Here's the question. At what thickness of a film with (0001) faces does the minimum direct gap of ZnSnO3 (R-3) reach 1.91 eV, within 0.04 eV? We answer it with PBE calculations in VASP 6.6.1. Runs are possible at 4.8, 9.5, 14.3 and 19.1 Å. That's the full list.

The first run is at 4.8 Å, and it gives 2.35 eV. Too high at the extreme setting. So we can drop that end and look only the other way. 14.3 Å is next. The result is 1.68 eV. The target is caught between 4.8 Å and 14.3 Å. We go to 9.5 Å, between the two, and get 1.92 eV. This one is within the tolerance. So we are finished. It took three runs.